### How the pressure sets the mean nearest-neighbour distance of Ba2TiPbO6 (P4/mmm)

Using the unnamed code with r2SCAN, we search for the pressure at which the mean nearest-neighbour distance of Ba2TiPbO6 (P4/mmm) comes to 2.1468 Å within 0.0030 Å. Runs can be carried out at 0, 5, 10 and 15 GPa but not in between or beyond these settings.

Our first run is at 0 GPa and gives 2.1839 Å. It is well established that pressure usually brings the atoms closer together. With the current value too high, the sensible next choice is 5 GPa, and it yields 2.1642 Å.

A linear estimate from the last two results puts the target near 9.4 GPa. We therefore run at 10 GPa, the closest available setting, and obtain 2.1467 Å. With the result inside the tolerance around the target of 2.1468 Å, the search is complete.

The following table brings together each of the runs described above, kept in their original order.

```json
[
  {"pressure (GPa)": 0, "mean nearest-neighbour distance (Å)": 2.1839},
  {"pressure (GPa)": 5, "mean nearest-neighbour distance (Å)": 2.1642},
  {"pressure (GPa)": 10, "mean nearest-neighbour distance (Å)": 2.1467}
]
```